### Selecting a crystal by maximum zone-centre phonon frequency without LO shift from crystals that contain chromium

A maximum zone-centre phonon frequency without LO shift of 222.19 cm⁻¹, within 10.00 cm⁻¹, is the target for a search among 9 crystals that contain chromium. The calculations use MACE-MPA-0 in MACE, one candidate after another. Each candidate's bulk modulus, as found in earlier calculations, appears in the table below.

| candidate | bulk modulus (GPa) |
|---|---|
| TaCr (Cmmm) | 239.81 |
| Cr6SiAs (Pm-3) | 223.35 |
| CrCoAs2 (Pmc2_1) | 113.13 |
| VCrB4 (Pmma) | 279.62 |
| MnCrS2 (Imm2) | 43.92 |
| TaCrN2 (P-6) | 242.72 |
| VCrCN (P4/mmm) | 282.33 |
| CrN (rock salt) | 145.41 |
| CrMoC2 (P4/mmm) | 324.10 |

Among crystals that contain chromium, a higher bulk modulus has mostly gone with a higher maximum zone-centre phonon frequency without LO shift in earlier results, and the search uses this as a guide. First comes TaCrN2. Its maximum zone-centre phonon frequency without LO shift is 568.55 cm⁻¹. To lower the result, a crystal with a lower bulk modulus is taken: CrN (145.41 GPa). Its result is 223.08 cm⁻¹. The result lies within the tolerance, so this crystal is the one sought. The search took two runs.